Target mean nearest-neighbour distance for LaYO3 (P3m1): scan of biaxial strain in the (11-20) plane

Which biaxial strain in the (11-20) plane gives LaYO3 (P3m1) a mean nearest-neighbour distance of 2.326 Å within 0.002 Å? Runs with CHGNet 0.3.0+D3(BJ) in the chgnet package answer this. Calculations can be run at -3.6, -2.4, -1.2 and 0 % and at no other settings.

At 0 % the value is 2.344 Å. As stretching a crystal usually moves its atoms apart, a value that is too high points to -1.2 %. That run gives 2.326 Å. The search is complete after two runs, as this result lies within tolerance.